Among 12 crystals that contain lanthanum, one with a formation energy of −0.6102 eV/atom, within 0.1000 eV/atom, is sought. Candidates are calculated one at a time with PBE in VASP. For each candidate the mean nearest-neighbour distance is known from earlier calculations and appears in the following table.

| candidate | structure | mean nearest-neighbour distance (Å) |
|---|---|---|
| LaCo5 | P6/mmm | 2.530 |
| La2ScTiO6 | I4/m | 2.118 |
| LaInGe | P-6m2 | 2.926 |
| La2AlFeO6 | R-3 | 2.032 |
| LaTaPb2O6 | Amm2 | 2.091 |
| KLaSn2O6 | Fm-3m | 2.219 |
| La2CoO4 | I4/mmm | 2.150 |
| LaCoO3 | cubic perovskite | 2.076 |
| LaNi2As2 | P4/nmm | 2.573 |
| LaYTi2O6 | P-3m1 | 2.057 |
| LaAgAu | P-6m2 | 2.957 |
| KLaNb2Se6 | P4/mmm | 2.734 |

Among crystals that contain lanthanum, a larger mean nearest-neighbour distance has mostly come with a higher formation energy in earlier results, which guides the selection.

The calculation for KLaNb2Se6, taken first, yields −0.9785 eV/atom. This result is too low, so a crystal with a larger mean nearest-neighbour distance is taken next: LaInGe, with a mean nearest-neighbour distance of 2.926 Å. It gives −0.5584 eV/atom. The crystal sought is thus found, its value meeting the target of −0.6102 eV/atom within the tolerance.